**Screening crystals that contain manganese by mean nearest-neighbour distance**

To find a crystal with a mean nearest-neighbour distance of 2.530 Å (within 0.030 Å) among 14 crystals that contain manganese, I ran PBE calculations in VASP, one candidate after another.

The mean atomic mass of each candidate, which was already available, is shown in the table that follows.

```
candidate   structure  mean atomic mass (u)
MnAuIr2          Pmm2                 159.1
Mn3CoSi4           R3                  42.0
Mn2PF            R-3m                  40.0
MnCo2       CdI2 type                  57.6
K2MnTe2          Ibam                  77.7
TiMnCo2       Heusler                  55.2
MnSnAs2O8        C2/m                  37.6
MgMnO2           P3m1                  27.8
MnZnCl4          Cmmm                  43.7
MnNi2P        Heusler                  50.8
MnFeAgO4         Imma                  40.4
MnRu2Si       Heusler                  71.3
Y2TiMnO6       P4/mmm                  37.7
MnFe4Pd2Pt       Pmmm                  85.8
```

I chose candidates with one trend in mind: in earlier results for crystals that contain manganese, those with a higher mean atomic mass tend to have a larger mean nearest-neighbour distance.

For K2MnTe2, the first candidate, the mean nearest-neighbour distance came out as 3.087 Å. Being above the target, this pointed towards a lower mean atomic mass, so I took MgMnO2 next, with a mean atomic mass of 27.8 u, and got 2.014 Å. A linear estimate based on the last two runs points to a mean atomic mass of about 51.8 u, so I took MnNi2P, whose mean atomic mass of 50.8 u is the nearest remaining. It gave 2.466 Å. Fitting a straight line to the last two results gives a mean atomic mass of 54.1 u or so for the target. Among the rest, TiMnCo2 is closest at 55.2 u, and its value came to 2.528 Å. This crystal fits the target, so no further candidates needed checking.